I search 12 crystals that contain germanium for a longitudinal speed of sound of 7.290 km/s ± 0.100 km/s, calculating one candidate after another with PBEsol in the unnamed code.

Earlier calculations supply the following volumes per atom for the candidates.

```json
[
  {"candidate": "TaWGe (P3m1)", "volume per atom (Å³)": 16.943},
  {"candidate": "LiLaGe (P6_3mc)", "volume per atom (Å³)": 22.685},
  {"candidate": "GeSnO4 (Cmmm)", "volume per atom (Å³)": 10.777},
  {"candidate": "Ag2HgGeSe2S2 (Fmm2)", "volume per atom (Å³)": 24.077},
  {"candidate": "GeO (rock salt)", "volume per atom (Å³)": 12.965},
  {"candidate": "Sr2SiGeN4 (I-4)", "volume per atom (Å³)": 13.558},
  {"candidate": "Fe2Co3Ge (P-3m1)", "volume per atom (Å³)": 11.167},
  {"candidate": "SiGeO4 (F-43m)", "volume per atom (Å³)": 18.912},
  {"candidate": "TiWGe (P-62m)", "volume per atom (Å³)": 15.424},
  {"candidate": "Li2ZnGeTe2Se2 (P1)", "volume per atom (Å³)": 25.891},
  {"candidate": "Ti2MoGe2 (P4/mbm)", "volume per atom (Å³)": 15.243},
  {"candidate": "NiGe (NiAs type)", "volume per atom (Å³)": 13.607}
]
```

Guide for the choice: in earlier results for crystals that contain germanium, crystals with a larger volume per atom have mostly had a lower longitudinal speed of sound.

The first candidate is TaWGe, and its longitudinal speed of sound comes out as 4.318 km/s.

Too low. I pick Fe2Co3Ge, with a smaller volume per atom of 11.167 Å³, and get 6.073 km/s.

Below the target, so the next candidate should have a smaller volume per atom. GeSnO4, at 10.777 Å³, gives 7.321 km/s.

This crystal fits the requirement. Search complete.